At what biaxial strain in the (001) plane does the minimum optical phonon frequency of Ba4Zr3SnO12 (P4/mmm) come to 56 cm⁻¹, within 1 cm⁻¹? To find out, we ran r2SCAN calculations in the unnamed code at several settings. The calculations can only be carried out at -2, -1, 0, +1 and +2 %, so the answer has to come from among these settings.

The search begins at 0 %, where the value is 63 cm⁻¹.
That is above the target. To see which way the value moves, we also ran at +2 % and obtained 56 cm⁻¹.
That does it: +2 % gives 56 cm⁻¹, within the tolerance of the target, after two runs altogether.